Candidates: 10 crystals that contain yttrium. Target Young's modulus: 60 GPa, within 8 GPa. Method: SevenNet-l3i5 in SevenNet, one candidate at a time. Earlier calculations supply the volume per atom for each candidate. The table below gives them.

| candidate | volume per atom (Å³) |
|---|---|
| YSc2In2N5 (Imm2) | 12.851 |
| YSc2InN4 (I4/mmm) | 12.835 |
| Y2Si2S7 (C2/m) | 24.951 |
| LuYNi4Si4 (C2/m) | 14.757 |
| LuYF6 (P2/m) | 14.478 |
| YSc2N3 (P2_1/m) | 12.661 |
| Y6Al2O (Fm-3m) | 24.305 |
| Ce2LuYO6 (P3m1) | 14.453 |
| NaLiY2Te4 (Cm) | 30.701 |
| LaYScAlO6 (R3) | 12.087 |

Among crystals that contain yttrium, a larger volume per atom mostly goes with a lower Young's modulus. Earlier results show this. The choice of candidate follows it.

Candidate one is LuYF6. Result: 112 GPa. The value lies above the target. A candidate with a larger volume per atom is needed. LuYNi4Si4, at 14.757 Å³, gives 153 GPa. The result for LuYNi4Si4 moved away from the target. This goes against the rule of thumb. The volume per atom alone does not decide the outcome. To bring the value down, the next candidate has a larger volume per atom. This is Y6Al2O at 24.305 Å³, giving 53 GPa. This is the crystal sought. The search ends.